**Looking through crystals that contain magnesium for a given band gap**

We're looking among 14 crystals that contain magnesium for one with a band gap of 7.2 eV, give or take 0.3 eV. Each candidate is calculated with r2SCAN in GPAW 26.7.0, one after the other. Before these calculations, the crystal structures had already been relaxed with PBE.

For each candidate the mean atomic mass is already available, as listed below.

```
candidate            mean atomic mass (u)
MgZnSiGeO6 (R3)                        29
MgZnCd2Se2S2 (Fmm2)                    67
SrMgF4 (P4/mmm)                        31
BaMg2Bi2 (P-3m1)                      121
CaMgCuS3 (P-62m)                       37
MgZnSe2 (P-4m2)                        62
MgZnCdS2O (Cmc2_1)                     47
MgSiN2 (P3m1)                          20
MgF2 (Imma)                            21
Mg3Cd (P6_3/mmc)                       46
MgZnSe2 (P3m1)                         62
MgNi2Sn (Heusler)                      65
MgAgSb (P4/nmm)                        85
MgCd2Te2Se (P3m1)                      97
```

For crystals that contain magnesium, the mean atomic mass and the band gap have mostly moved in opposite directions in earlier results: a higher mean atomic mass, a smaller band gap. That tells us where to look next.

Let's begin with MgCd2Te2Se. Its band gap is 0.9 eV.

The result is below the target, so we pick a crystal with a lower mean atomic mass, namely MgF2 at 21 u, and get 7.3 eV.

So this crystal is the match, and the search ends after two runs.